Which of 9 crystals of space group Amm2 has a net spin moment per atom of 0.20 μB, within 0.01 μB? The net spin moment per atom is calculated for one candidate at a time, with PBE in CP2K. The mean nearest-neighbour distance of each candidate is known from earlier calculations and is listed below.

| candidate | mean nearest-neighbour distance (Å) |
|---|---|
| Ti2Nb3C2N3 | 2.21 |
| Ba4Nb2AlFeO12 | 2.14 |
| CdCuSn2O4 | 2.12 |
| TaMnH | 1.89 |
| Hf3VCN3 | 2.21 |
| Zr3VCN3 | 2.22 |
| Co2Pt4Ge3 | 2.45 |
| FeNiB2 | 1.96 |
| BaSrRu2O6 | 2.14 |

Earlier results indicate that, for crystals of space group Amm2, the net spin moment per atom is mostly smaller where the mean nearest-neighbour distance is larger. The choice of candidates follows this pattern.

Calculating Ti2Nb3C2N3 first gives a net spin moment per atom of 0.00 μB. The result lies below the target. The next candidate therefore has a smaller mean nearest-neighbour distance: FeNiB2, at 1.96 Å, which gives 0.33 μB. A linear estimate based on the last two results points to a mean nearest-neighbour distance of about 2.06 Å, and CdCuSn2O4, the nearest remaining candidate at 2.12 Å, yields 0.13 μB. No match was found. The expected mean nearest-neighbour distance lies between 1.96 Å and 2.12 Å, based on the results collected and on the rule that steered the search. None of the candidates not yet tried falls inside this interval. The one that came closest was CdCuSn2O4, with 0.13 μB.